The task is to find, among 9 crystals that contain mercury, a crystal with a minimum direct gap of 1.8 eV, within 0.1 eV. Each candidate is calculated in turn with PBEsol in SIESTA.

Here are the candidates together with their known mean atomic mass.

| candidate | structure | mean atomic mass (u) |
|---|---|---|
| Cd4HgS5 | R3m | 81.1 |
| CdHgSn2Te4 | Cm | 132.6 |
| MgZnHg2Te4 | Pmm2 | 125.2 |
| BaMg2Hg3O6 | C2/m | 73.6 |
| Cd2HgS3 | P3m1 | 86.9 |
| Ga2HgSe4 | I-4 | 93.7 |
| Na2HgO2 | I4/mmm | 55.7 |
| Cd3HgTe4 | P3m1 | 131.0 |
| Zn2CdHgTe4 | Cm | 119.3 |

Earlier results give us a hint for crystals that contain mercury. Those whose mean atomic mass is higher mostly have a minimum direct gap that is smaller, so we pick candidates with that in mind.

For Zn2CdHgTe4, the first candidate, we obtain 0.5 eV. We need to go up, so we try a lower mean atomic mass: Na2HgO2 at 55.7 u, which gives 1.8 eV. This is close enough, so the search ends with this crystal after two runs.